### Search among crystals of space group P-62m for a given bulk modulus

The task is to find, among 12 crystals of space group P-62m, one whose bulk modulus is 44.0 GPa within 10.0 GPa. Calculations use PBEsol in VASP 6.6.1, one crystal at a time. The table lists the mean nearest-neighbour distance of every candidate, taken from earlier calculations.

```
candidate    mean nearest-neighbour distance (Å)
TiNbSi                                      2.56
Pd5Mo                                       2.72
NaCaP                                       2.88
Mg2Ge                                       2.75
Al6Sb5As                                    2.72
CaCuP                                       2.63
TiTaSi                                      2.55
Pt5Mo                                       2.74
Ta2WN3                                      2.05
SrAs                                        2.85
Zr3Al3Cu2Pd                                 2.60
NbWSi                                       2.55
```

Earlier results for crystals of space group P-62m show that those with a larger mean nearest-neighbour distance mostly have a lower bulk modulus. This guides the choice here. TiTaSi is run first and yields 191.3 GPa. Above the target. A larger mean nearest-neighbour distance is tried with SrAs (2.85 Å), which gives 43.6 GPa. The result for SrAs, 43.6 GPa, is within tolerance. In all, two runs.